## Screening films that contain silicon for a wanted ionisation energy

Among 9 films that contain silicon, one with an ionisation energy of 3.95 eV (tolerance 0.10 eV) is sought. Each candidate is calculated in turn with PBEsol+D3(BJ) in GPAW. All structures had been relaxed with PBE first. Earlier calculations give the band gap of each candidate:

\begin{tabular}{lrrr}
\hline
candidate & crystal structure & film & band gap (eV) \\
\hline
SiO2(0001) & P3\_221 & 11.0 Å & 3.656 \\
SiGeO4(100) & Cmmm & 15.3 Å & 2.286 \\
SiC(10-10) & P6\_3mc & 5.4 Å, H-capped & 3.153 \\
ZnSiN2(11-20) & R3m & 4.6 Å & 1.006 \\
SnSiO4(010) & Cmmm & 6.5 Å & 1.529 \\
SiPbC2(11-20) & R3m & 6.8 Å & 0.188 \\
MgSiO3(001) & C2/c & 9.9 Å & 2.824 \\
SiS2(110) & I-42d & 12.0 Å & 2.435 \\
Si2SO3(100) & – & 8 Å, S at the surface & 0.587 \\
\hline
\end{tabular}

Among films that contain silicon, a larger band gap has mostly gone with a higher ionisation energy in earlier results, and the choice follows this.

The first run, for SiGeO4(100), gives 7.92 eV. Too high. Next is SiPbC2(11-20), whose band gap is smaller (0.188 eV). Result: 3.91 eV. SiPbC2(11-20) gives 3.91 eV and meets the target. Total: two runs.